Finding the pressure at which ScGaN2 (P3m1) reaches a given lattice parameter a

Problem: find the pressure for which the lattice parameter a of ScGaN2 (P3m1) equals 3.324 Å within a tolerance of 0.001 Å. Calculations use LDA in CP2K. Consider only 0, 1.5, 3 and 6 GPa, since runs at any other setting are not possible here.

A first calculation at 0 GPa gives 3.338 Å.
The current result is too high. It is known that pressure usually shortens the lattice parameters. The search therefore moves to 3 GPa, which gives 3.324 Å.
The tolerance is satisfied, and the search is complete.